## A set surface energy sought among films that contain strontium

Goal: among 12 films that contain strontium, a crystal with a surface energy of 0.327 J/m² (within 0.030 J/m²). Each candidate was run singly with PBEsol in Quantum ESPRESSO.

Earlier calculations had given the mean nearest-neighbour distance for every candidate. These values are listed below.

| candidate | crystal structure | film | mean nearest-neighbour distance (Å) |
|---|---|---|---|
| SrCaPBr(110) | P4/mmm | 12.3 Å | 2.923 |
| SrCl2(111) | fluorite | 16.0 Å | 2.982 |
| SrFeCuO3(010) | Amm2 | 5.9 Å | 1.948 |
| Sr2PdO3(010) | Immm | 4.0 Å | 2.127 |
| Sr4CoCuN4(100) | C2/m | 12.4 Å | 2.080 |
| SrTe(110) | rock salt | 11.7 Å | 3.241 |
| SrB6(311) | Pm-3m | 5.0 Å | 1.830 |
| BaSr4O5(010) | Immm | 10.4 Å | 2.496 |
| BaSrZrTiO6(100) | I-4 | 5.7 Å | 2.016 |
| Sr2AlPd2(100) | Fdd2 | 10.2 Å | 2.714 |
| Sr2CuO3(010) | Immm | 3.9 Å | 2.059 |
| SrVN2(010) | P2_1/c | 3.7 Å | 2.037 |

Previous results for films that contain strontium had shown that the surface energy was mostly lower where the mean nearest-neighbour distance was larger. This was used to pick candidates.

Started with Sr4CoCuN4(100), which gave 0.674 J/m². Too high, so a crystal with a larger mean nearest-neighbour distance was taken next: BaSr4O5(010) (mean nearest-neighbour distance 2.496 Å). It gave 0.486 J/m². From a straight line through the last two points, the target lay at a mean nearest-neighbour distance of about 2.848 Å. SrCaPBr(110), at 2.923 Å, was the closest match left, and it gave 0.334 J/m². The value fell within the tolerance, so the search ended with this crystal.